**Strain along [110] under uniaxial stress as a control on the volume per atom of BaSn3Pb2O9 (P4/mmm)**

Using SevenNet-l3i5 in SevenNet, we look for the strain along [110] under uniaxial stress that brings the volume per atom of BaSn3Pb2O9 (P4/mmm) to 14.62 Å³, allowing a tolerance of 0.02 Å³. Calculations are available only at the following settings: 0, +1.5, +3 and +4.5 %.

At +1.5 %, the initial run returns 14.38 Å³. The current value is too low, and the physics offers a clear guide here: stretching a crystal usually gives it more volume. Following this, the search turns to +4.5 %, where the value is 14.61 Å³. This meets the target of 14.62 Å³ within the tolerance, which concludes the search after two runs.